# Which of the crystals of space group P1 meets a target band gap

Calculations with LDA in Quantum ESPRESSO 7.5 search 8 crystals of space group P1 for a band gap of 2.52 eV, within 0.10 eV, one candidate at a time. Before these calculations, the crystal structures had been relaxed with PBE.

We already know the mean atomic mass of every candidate and list it below.

| candidate | mean atomic mass (u) |
|---|---|
| Si2GePbN4O2 | 42.40 |
| Al2Ga2Se3S3 | 52.65 |
| Hf4As2BrClO4 | 86.93 |
| TiSi2GeN4O2 | 26.47 |
| SiGe | 50.36 |
| Zr2HfTiO8 | 44.73 |
| Hf2NbWO8 | 63.48 |
| ScInSiGeO7 | 33.86 |

Among crystals of space group P1, a higher mean atomic mass mostly goes with a smaller band gap, as earlier results show. The search uses this to pick candidates.

For the first candidate, Hf2NbWO8, the calculation gives 0.00 eV. Too low, so we pick a crystal with a lower mean atomic mass. The choice is TiSi2GeN4O2, at 26.47 u, which gives 2.48 eV. With this result, the search has found the crystal it looks for.